This search concerns ZnO (wurtzite) and its band gap. The target is 0.93 eV, with a tolerance of 0.10 eV. The setting to vary is the share of Zn replaced by Cd, and the runs use r2SCAN in the unnamed plane-wave code. The available settings are limited to 0, 33.3, 66.7, 83.3 and 100 %.

The first run is at 83.3 %. It gives 0.23 eV. The result is below the target. A single run gives no direction. So a second run follows at 100 %, and it gives 0.18 eV. The direction was wrong. The next run goes the other way, to 66.7 %. It gives 0.35 eV. The last step moved toward the target but fell short. So the next setting is 33.3 %, further along. The result is 0.68 eV. A linear estimate from the last two runs puts the target near 8 %. The closest setting that can be used is 0 %. The run there gives 1.24 eV. Settings 0 % and 33.3 % sit next to each other in the range. Their results bracket the target of 0.93 eV. Yet both are outside the tolerance. We report 33.3 % as the closest, with 0.68 eV. A linear estimate between them gives about 18 %.

Here is the complete list of runs described above. They appear in the order in which they were carried out.

| share replaced (%) | band gap (eV) |
|---|---|
| 83.3 | 0.23 |
| 100 | 0.18 |
| 66.7 | 0.35 |
| 33.3 | 0.68 |
| 0 | 1.24 |